### A search of crystals that contain selenium for a target band gap

Our question is which of 10 crystals that contain selenium has a band gap equal to 0.95 eV, within a tolerance of 0.04 eV. We answer it by calculating one candidate at a time, with PBEsol in GPAW. It should be mentioned that the crystal structures were taken from an earlier relaxation with r2SCAN+rVV10.

For every candidate the mean atomic mass is already known, as listed in the following table.

| candidate | structure | mean atomic mass (u) |
|---|---|---|
| W3Te4Se2 | P3m1 | 136 |
| VMo3Te4Se4 | Cm | 97 |
| Ge4Te2SeS | Pm | 82 |
| Ge2SeS | Pmn2_1 | 64 |
| Ge2SeS | P1 | 64 |
| PbSe | rock salt | 143 |
| Pb2TeSe | Pmn2_1 | 155 |
| Ge3PbSe4 | Pm | 93 |
| ReMo3Se8 | Pmm2 | 92 |
| Ge2SeS | P2_1/c | 64 |

It helps to know a trend seen in earlier results for crystals that contain selenium: a higher mean atomic mass usually comes with a smaller band gap. We rely on this trend when picking candidates.

1. We begin with Ge4Te2SeS. Its band gap comes out as 0.40 eV.
2. The result falls short of the target. Following the rule of thumb, we move to a lower mean atomic mass and calculate Ge2SeS (Pmn2_1), whose mean atomic mass is 64 u. The result is 0.94 eV.

This crystal meets the target within the tolerance, which concludes the search.